The question is at which biaxial strain in the (11-20) plane the volume per atom of InGaZnO4 (R3m) reaches 12.02 Å³, within 0.04 Å³. We answer it with PET-OMat-S calculations in UPET. Keep in mind that the calculations are available at -3, -1.5, 0, +1.5 and +3 % and at no other settings.

We start at 0 %. This gives 12.18 Å³. At this point the result is too high. It is known that stretching a crystal usually gives it more volume. Following that, the next run uses -1.5 %, and the value there is 12.00 Å³. This falls inside the tolerance, so no further runs are needed. In total the search took two runs. By interpolation between the runs, the value would hit 12.02 Å³ exactly at roughly -1.33 %.